Setting the lattice parameter a of PdTe2 (CdI2 type) through the pressure

Goal: the pressure at which PdTe2 (CdI2 type) has a lattice parameter a of 4.09 Å, within 0.01 Å. Calculations with PBE in CP2K. Only 0, 2, 4 and 8 GPa are available as settings.

Start at 0 GPa, giving 4.12 Å. The value is too high. Since pressure usually shortens the lattice parameters, the next setting is 4 GPa, which gives 4.06 Å. A straight line through the last two runs reaches the target near 2.0 GPa. The nearest available setting is 2 GPa, which gives 4.09 Å. This lies within tolerance. No further runs are needed.